# Pressure and the lattice parameter a of AuHg2Bi (F-43m)

Calculations with r2SCAN in VASP 6.6.1 show at which pressure the lattice parameter a of AuHg2Bi (F-43m) comes to 7.18 Å, within 0.01 Å. The available settings are 0, 1.5, 3 and 6 GPa. No others can be used.

The search begins at 0 GPa, with a result of 7.28 Å. A value that is too high calls for a change of setting. Since pressure usually shortens the lattice parameters, the change went toward 1.5 GPa. This gave 7.22 Å. By a linear estimate from the last two runs, the target lies near 2.5 GPa. The closest setting is 3 GPa. Its result is 7.18 Å. The value falls within the tolerance. The search took three runs in all.

The runs are collected below in the order in which they were done.

```
pressure (GPa)  a (Å)
0                7.28
1.5              7.22
3                7.18
```